# Finding the strain along [11-20] under uniaxial stress that gives NbN (WC type) the wanted mean nearest-neighbour distance

Here's a search for the strain along [11-20] under uniaxial stress at which NbN (WC type) has a mean nearest-neighbour distance of 2.196 Å (tolerance 0.001 Å). All runs are HSE06, done in the unnamed plane-wave code. Only -3, -2, -1 and 0 % are available as settings for the runs, so intermediate values can't be checked directly.

The first run, at 0 %, gives 2.217 Å. As the value is too high and stretching a crystal usually moves its atoms apart, the search shifts to -1 %. That run gave 2.210 Å. A straight line through the last two runs hits the target at about -3.0 %. The nearest setting available is -3 %, which gives 2.196 Å. This one is inside the tolerance, which ends the search.